Aim: find the biaxial strain in the (10-10) plane at which Mg2Zn2CdO5 (R3m) has a band gap of 0.550 eV, within 0.007 eV, using PBE in VASP. Settings are limited to 0, +0.75, +1.5 and +2.25 %.

At 0 %, the first run gives 0.639 eV. Because the first run already sits at the end of the available range and its result is too high, the search continues on the one remaining side with +1.5 %, which yields 0.572 eV.

From the last two runs, a straight line points to about +1.99 %. Running at the nearest setting, +2.25 %, gives 0.538 eV. The target of 0.550 eV falls between the results for +1.5 % and +2.25 %, and neither is close enough. The best available is +2.25 %, with 0.538 eV. Interpolating linearly between the two gives about +1.99 %.

The table lists every run from this page in the order it was made.

| strain (%) | band gap (eV) |
|---|---|
| 0 | 0.639 |
| 1.5 | 0.572 |
| 2.25 | 0.538 |